Among 13 crystals of space group P6_3mc, one is sought whose band gap equals 0.913 eV to within 0.090 eV. Candidates are calculated in turn with vdW-DF-C09, using SIESTA 5.4.2. Each candidate is listed below with its mean atomic mass, a quantity already known:

```json
[
  {"candidate": "TaSeS", "mean atomic mass (u)": 97.33},
  {"candidate": "SnTeSe", "mean atomic mass (u)": 108.43},
  {"candidate": "TaNbCN", "mean atomic mass (u)": 74.97},
  {"candidate": "Al2TeSe", "mean atomic mass (u)": 65.13},
  {"candidate": "HgS", "mean atomic mass (u)": 116.33},
  {"candidate": "GaS", "mean atomic mass (u)": 50.89},
  {"candidate": "Ga2TeSe", "mean atomic mass (u)": 86.50},
  {"candidate": "SiC", "mean atomic mass (u)": 20.05},
  {"candidate": "LuCuSn", "mean atomic mass (u)": 119.08},
  {"candidate": "GaSe", "mean atomic mass (u)": 74.35},
  {"candidate": "ZnS", "mean atomic mass (u)": 48.72},
  {"candidate": "CdS", "mean atomic mass (u)": 72.23},
  {"candidate": "SrReO3", "mean atomic mass (u)": 64.37}
]
```

Within crystals of space group P6_3mc, earlier calculations show that a smaller band gap mostly accompanies a higher mean atomic mass. Candidates are chosen with this in mind. For LuCuSn, the first candidate, the calculation yields 0.000 eV. Since the value is too low, Ga2TeSe is calculated next, its mean atomic mass (86.50 u) being lower. The result is 0.348 eV. As the result falls short of the target, the next candidate should have a lower mean atomic mass. Al2TeSe, with 65.13 u, gives 0.864 eV. Since this result is within the tolerance, the crystal in question is the one looked for.